Which of the crystals that contain zinc has the wanted band gap?

This example searches among 8 crystals that contain zinc. The goal is a band gap of 2.063 eV, within 0.100 eV. Each run calculates one candidate with N12 in VASP 6.6.1.

Each candidate's formation energy is known from earlier calculations and is shown in the table.

| candidate | structure | formation energy (eV/atom) |
|---|---|---|
| TiZn2GeO6 | R3 | -1.96 |
| ZnSnP2 | I-42d | -0.20 |
| ZnSnSbP | Cc | -0.08 |
| MgZn5Se6 | Pmm2 | -0.71 |
| Zn2Pb2As3P | C2 | 0.05 |
| ZnWO4 | P2/c | -1.91 |
| ZrTiZn2O6 | R3 | -2.44 |
| MgZnS2 | R-3m | -0.74 |

What do earlier results tell us? For crystals that contain zinc, the band gap is mostly smaller when the formation energy is higher. We pick candidates with this in mind.

The first candidate is Zn2Pb2As3P. Its band gap comes out as 0.000 eV. The result lies below the target. So we turn to ZnWO4, which has a lower formation energy of -1.91 eV/atom. Its value is 3.060 eV. Too high. We move to a higher formation energy and choose MgZnS2 (-0.74 eV/atom). This gives 2.088 eV. This matches the target of 2.063 eV, so this crystal is the answer.